We are given 11 crystals that contain platinum and need one with a maximum atomic spin moment of 4.3 μB, to within 0.1 μB. Candidates are calculated one by one using r2SCAN in VASP.

Here are the candidates together with their mean nearest-neighbour distance, taken from earlier calculations.

\begin{tabular}{lrr}
\hline
candidate & structure & mean nearest-neighbour distance (Å) \\
\hline
FeCoPdPt & Pmmm & 2.651 \\
MnFeNi4Pt2 & Pmmm & 2.575 \\
CoNi6Pt & Pmm2 & 2.461 \\
Al7Co5Pt2 & P2/m & 2.474 \\
NiPt & P4/mmm & 2.575 \\
GdPtBi & half-Heusler & 2.920 \\
Fe3CoNiPt & P4mm & 2.486 \\
FeNiCu5Pt & Amm2 & 2.517 \\
CoNi2Pt3Si3 & I-4m2 & 2.395 \\
Co7Pt & Fm-3m & 2.539 \\
Fe3Pt & Cu3Au type & 2.647 \\
\hline
\end{tabular}

For crystals that contain platinum, a larger mean nearest-neighbour distance mostly goes with a larger maximum atomic spin moment, as earlier results show. We use this to choose.

1. To start, we take Co7Pt, which gives 2.0 μB.
2. Too low, then. Next is FeCoPdPt, whose mean nearest-neighbour distance of 2.651 Å is larger, and it yields 3.3 μB.
3. As the value falls short of the target, the next candidate should have a larger mean nearest-neighbour distance. This is GdPtBi, at 2.920 Å, which gives 6.8 μB.

Taken together, the results so far and the rule that guided the search place the wanted crystal at a mean nearest-neighbour distance between 2.651 Å and 2.920 Å. None of the untried candidates falls in that interval, so the search ends here without a match. The closest result was that of FeCoPdPt, at 3.3 μB.